Among 12 crystals of space group P3m1 that contain sulfur I want to find one with a minimum direct gap of 1.46 eV, within 0.10 eV. The minimum direct gap is computed with PBE in SIESTA for one candidate after another.

For each candidate the volume per atom is already available from earlier calculations. I list them here.

```
candidate	volume per atom (Å³)
Cd2SeS	27.5
Cd3Hg5S8	26.0
Mg5Cd3S8	24.4
Zn3CdSe2S2	23.0
ScCuS2	18.6
LaLuSO2	22.1
Mg3CdSe2S2	25.9
ZnBeS2	17.3
Zn5Cd3S8	22.1
Mg2Zn3Hg3S8	23.9
MgZnHgS3	23.7
Cd3HgSeS3	27.4
```

For crystals of space group P3m1 that contain sulfur, I know from earlier results that the minimum direct gap mostly falls as the volume per atom rises. Where I need a smaller minimum direct gap, I pick a candidate whose volume per atom is larger.

The first candidate is Cd3HgSeS3. It gives 0.24 eV.

Too low, then. I move to MgZnHgS3, whose volume per atom is smaller at 23.7 Å³, and get 0.98 eV.

The result is too low. The next candidate should have a smaller volume per atom, so I take LaLuSO2, with 22.1 Å³, and obtain 2.66 eV.

From a linear estimate based on the last two results, the target should lie near a volume per atom of 23.2 Å³. The closest remaining candidate is Zn3CdSe2S2 (23.0 Å³). It gives 1.41 eV.

This is close enough to the target of 1.46 eV, so I stop here with this crystal after four runs.